## Sifting through crystals that contain iron for a given density

Among 15 crystals that contain iron, the aim is one with a density of 7.16 g/cm³, give or take 0.20 g/cm³. The density is calculated with PBEsol in VASP for one candidate after another.

The table below lists the mean atomic mass of each candidate, known beforehand.

```
candidate    structure  mean atomic mass (u)
FeNi              P2/m                 57.27
FeBiI           Pmn2_1                130.58
GaFeCo2        Heusler                 60.86
GdInFeO4          I4mm                 55.99
La3Fe4Os4B6       Fmm2                 86.23
TaFePb2O6       P4/mmm                 74.72
Fe4PbAs           P4mm                 84.25
Fe4Co4CO          Pmmm                 48.71
TaMnFe4         P6_3mc                 76.54
CrFeAs2          P-3m1                 64.42
MnFeCo2           C2/m                 57.16
Fe2CoRh        Heusler                 68.38
LaFeO3            Pnma                 48.55
CrFeP2           P-3m1                 42.45
Fe2Ni3Pt        P4/mmm                 80.47
```

Earlier results for crystals that contain iron show that those with a higher mean atomic mass mostly have a higher density as well, which helps guide the choice. First up is Fe4PbAs, with a result of 9.50 g/cm³. Too high, then. Next is Fe4Co4CO, whose mean atomic mass of 48.71 u is lower, and it yields 7.89 g/cm³. Above the target, then. Next in line is CrFeP2, chosen for its lower mean atomic mass of 42.45 u, and it gives 5.98 g/cm³. Going by a straight line through the last two results, the target should sit at a mean atomic mass of about 46.32 u. Next comes LaFeO3 (48.55 u), giving 7.21 g/cm³. That matches the target of 7.16 g/cm³, so this crystal is the one sought.